Using PBE+D3(BJ) in GPAW, we search for the strain along [1-100] under uniaxial stress at which the Fermi velocity of TiTe2 (CdI2 type) equals 4.66 ×10⁵ m/s, give or take 0.01 ×10⁵ m/s. Calculations are available only at -1.2, 0, +1.2 and +2.4 %, so the answer has to be one of these settings.

The search opens with a run at 0 %, which gives 4.58 ×10⁵ m/s. We are below the target, but one result is not enough to fix the direction. A run at +1.2 % gives 4.49 ×10⁵ m/s. A straight line through the last two runs reaches the target at about -1.1 %. The nearest available setting is -1.2 %, which gives 4.66 ×10⁵ m/s. The run at -1.2 % gives 4.66 ×10⁵ m/s and so meets the target. In total we needed three runs.